## Density across crystals that contain cadmium: locating a target value

The question is which of 16 crystals that contain cadmium has a density of 7.75 g/cm³, within 0.20 g/cm³. The density is calculated with PBEsol in VASP, one candidate at a time. The mean atomic mass of each candidate is already known and listed below.

| candidate | mean atomic mass (u) |
|---|---|
| Zn4CdS5 (P3m1) | 53.4 |
| MgCd2TeS2 (P3m1) | 73.5 |
| Cd3PdN (Pm-3m) | 91.5 |
| ScCd (CsCl type) | 78.7 |
| Mg2CdSe2S (Cmc2_1) | 58.5 |
| Zn2CdSeS2 (Imm2) | 64.4 |
| Cd3Hg2Se3S2 (R3m) | 103.9 |
| SrCd2Bi2 (P-3m1) | 146.1 |
| HgCdTe2 (R-3m) | 142.1 |
| CdFeC2O6 (R-3) | 28.8 |
| Cd4Pb2SeS5 (P3m1) | 91.9 |
| Mg6CdTe4Se3 (R3m) | 71.8 |
| MgCd2Pb (P6_3/mmc) | 114.1 |
| Zn3CdSe2S2 (R3m) | 66.3 |
| CdCu (Fd-3m) | 88.0 |
| Cd5Se2S3 (R3m) | 81.6 |

For crystals that contain cadmium, earlier results link a higher mean atomic mass with a higher density in most cases, which indicates where to look next.

Calculation starts with Mg6CdTe4Se3, whose density comes out at 3.94 g/cm³. The value is too low, which points to a higher mean atomic mass. The next candidate, SrCd2Bi2 at 146.1 u, gives 7.68 g/cm³. This is the crystal that matches 7.75 g/cm³, found after two runs.